# Search over share of S replaced by Te for a target density in InBiS3 (R3m)

We want to know the share of S replaced by Te at which InBiS3 (R3m) has a density of 6.81 g/cm³, to within 0.05 g/cm³. The runs below were done with rVV10 in Quantum ESPRESSO. Keep in mind that runs exist for 0, 33.3, 50, 83.3 and 100 % only.

Starting at 0 %, we obtain 5.61 g/cm³. With the first run at the edge of the range and its value too low, there is just one direction left. We continue with 33.3 % and obtain 6.09 g/cm³. A straight line through the last two runs reaches the target at about 83 %. The nearest setting available is 83.3 %, which gives 6.71 g/cm³. The step helped but did not reach the target, so we continue in the same direction to 100 %. The result is 6.83 g/cm³. Since this is within the tolerance, the search is complete. For an exact value of 6.81 g/cm³, interpolation between the runs gives about 97.2 %.